## Finding the pressure at which ScInN2 (P4/mmm) reaches a target lattice parameter a

This search varies the pressure for ScInN2 (P4/mmm) until its lattice parameter a comes within 0.003 Å of 3.239 Å. Each run uses PET-OMat-S in UPET. Runs are possible only at 0, 3, 6 and 12 GPa.

Starting at 0 GPa, the calculation returns 3.257 Å.

The current result is too high. It is known that pressure usually shortens the lattice parameters. This points to 6 GPa, which gives 3.224 Å.

A straight line through the last two results puts the target at roughly 3.3 GPa. At 3 GPa, the nearest setting available, the value is 3.240 Å.

This meets the target of 3.239 Å within the tolerance, and the search stops.